**Finding a crystal with a given elastic constant C11 among crystals with the wurtzite structure**

It was to be found which of 13 crystals with the wurtzite structure reaches an elastic constant C11 of 49.9 GPa, within 10.0 GPa. For this, the candidates were calculated one at a time with PET-OMat-S, using UPET 0.3.1.

From earlier calculations, the following values of mean nearest-neighbour distance are available for the candidates:

```
candidate  mean nearest-neighbour distance (Å)
GaAs                                     2.489
ZnTe                                     2.677
SnC                                      2.197
CdTe                                     2.869
CuO                                      1.949
CdS                                      2.570
BN                                       1.566
InAs                                     2.680
AlN                                      1.902
SiGe                                     2.421
ZnS                                      2.359
GaN                                      1.967
InN                                      2.184
```

For crystals with the wurtzite structure, a larger mean nearest-neighbour distance has been found in earlier results to go mostly with a lower elastic constant C11. The choice was guided by this. A value of 146.5 GPa was obtained for SiGe, the first candidate. The result exceeded the target, and CdS, whose mean nearest-neighbour distance was 2.570 Å, was chosen for its larger mean nearest-neighbour distance. It gave 77.2 GPa. A straight line through the last two results puts the target at a mean nearest-neighbour distance of about 2.629 Å. Of the candidates left, ZnTe comes nearest (2.677 Å), and it gave 70.8 GPa. Too high a result was obtained, and the next candidate, InAs, was picked for its larger mean nearest-neighbour distance of 2.680 Å. Its result is 82.5 GPa. The rule of thumb did not hold for InAs: its result lies further from the target. So more than the mean nearest-neighbour distance counts, and further candidates were calculated. To bring the result down, CdTe was taken next, as its mean nearest-neighbour distance of 2.869 Å is larger. It gave 51.0 GPa. This agrees with the target of 49.9 GPa within the tolerance, and the search was concluded with this crystal. In total, five runs were made.